Let's find which strain along [001] under uniaxial stress brings the density of NaTaO3 (cubic perovskite) to 6.809 g/cm³, within 0.010 g/cm³. The calculations use PBE in CP2K. We can only run the calculation at a fixed set of settings, namely -3, -1.5, 0, +1.5 and +3 %.

At 0 %, the first calculation comes out at 6.769 g/cm³.

The value so far is too low. We know that stretching a crystal usually lowers its density, so the next setting should lie on the side that corrects this. That points to -3 %, which gives 6.917 g/cm³.

Using a straight line through the two latest runs, we'd expect the target at about -0.8 %. We run the nearest setting, -1.5 %, and get 6.843 g/cm³.

Neither -1.5 % nor 0 % gives a result within the tolerance of the goal, even though 6.809 g/cm³ lies between them and they are neighbours. The closer one is -1.5 %, which gives 6.843 g/cm³. Interpolating linearly between the two results, we would expect to reach the target at about -0.8 %.